Among 11 point defects in crystals that contain scandium, a crystal with a defect formation energy of 2.5 eV, within 0.2 eV, is sought. Candidates are calculated one after the other with SevenNet-l3i5 in SevenNet 0.13.0. Below, the candidates are listed together with their outward shift of the neighbours, known from earlier calculations.

```
candidate  crystal structure                                               defect  mean outward shift of neighbours (Å)
ScInN2                  P2/m           Sc vacancy (site 2 of 2), cell of 23 atoms                                   0.1
Y2ScAlO6                  R3     Sc-on-Y antisite (site 2 of 2), cell of 40 atoms                                  −0.1
LuScTa2O8                 C2           Ta vacancy (site 1 of 2), cell of 23 atoms                                   0.4
Sc2AlInO6                 R3            O vacancy (site 1 of 2), cell of 39 atoms                                   0.1
LaSc2S4I              P4/mmm                         Sc vacancy, cell of 31 atoms                                   0.2
Sc3SnC                 Pm-3m                         Sn vacancy, cell of 34 atoms                                   0.0
Sc2AlN3                P-3m1                  Al-on-Sc antisite, cell of 24 atoms                                  −0.1
ScAlGa2O6                 Cm           O vacancy (next to 1 Ga), cell of 29 atoms                                  −0.5
LaScTa2O8                 Cm            O vacancy (site 4 of 8), cell of 23 atoms                                   0.2
Sc3In2N5                C2/m  N vacancy (next to 4 In and 2 Sc), cell of 29 atoms                                   0.0
ScGa2InO6                 R3                  In-on-Sc antisite, cell of 40 atoms                                   0.0
```

For point defects in crystals that contain scandium, it is known from earlier results that a larger outward shift of the neighbours mostly goes with a higher defect formation energy. Candidates are chosen with this in mind.

A first calculation was made for the Al-on-Sc antisite in Sc2AlN3, giving 2.0 eV. Since the result was too low, the Sn vacancy in Sc3SnC was chosen next for its larger outward shift of the neighbours of 0.0 Å. A value of 2.6 eV was obtained. The target of 2.5 eV is met by this crystal, so the search is ended here.